The question here is which thickness of a film with (001) faces brings the band gap of ZrO2 (I4_1/amd) to 3.256 eV within 0.008 eV. It is answered with PW91 calculations in VASP. The calculations used crystal structures that had been relaxed beforehand with PBE. The choice is limited to 8.1, 10.8, 13.5 and 16.2 Å, because runs were possible only at these settings.

At 10.8 Å, the first calculation gives 3.159 eV. The value is too low. Since a single run does not show the direction, a second run follows at 8.1 Å, giving 3.258 eV. This is within the tolerance, so the search ended after two runs.